Finding the pressure that gives Al3CoNiCu (Cmcm) a chosen volume per atom

Using PET-OMAD-S in UPET 0.3.1, we search for the pressure that gives Al3CoNiCu (Cmcm) a volume per atom of 11.9 Å³, within 0.1 Å³. The choice is limited to 0, 3, 6 and 9 GPa, because runs were possible only at these settings.

We start at 6 GPa, which gives 11.7 Å³.

Up to this point the value was too low. It is known that pressure lowers the volume per atom, so the search moved to 3 GPa and obtained 11.9 Å³.

The result lies close enough to 11.9 Å³ to count as a match, and the search stopped here.